Selecting a crystal by elastic constant C33 from crystals of space group I4/mmm

Which of 8 crystals of space group I4/mmm has an elastic constant C33 of 174.9 GPa, within 10.0 GPa? The elastic constant C33 is calculated with r2SCAN+rVV10 in VASP 6.6.1, one candidate at a time.

The table gives the mean nearest-neighbour distance of the candidates, known from earlier calculations.

```
candidate  mean nearest-neighbour distance (Å)
Au                                        2.86
Mg                                        3.08
Hf2Pd                                     2.86
TaSi2                                     2.67
HgCl                                      2.46
Al2Ru                                     2.58
PdBi2                                     2.96
Zr2Pd                                     2.89
```

Earlier results for crystals of space group I4/mmm show that those with a larger mean nearest-neighbour distance mostly have a lower elastic constant C33. This guides the choice among the candidates.

Starting with Zr2Pd, the result is 160.2 GPa. This is too low, so the next candidate has a smaller mean nearest-neighbour distance: Hf2Pd, at 2.86 Å. It gives 169.7 GPa. This is the crystal that was looked for, and the search stops here.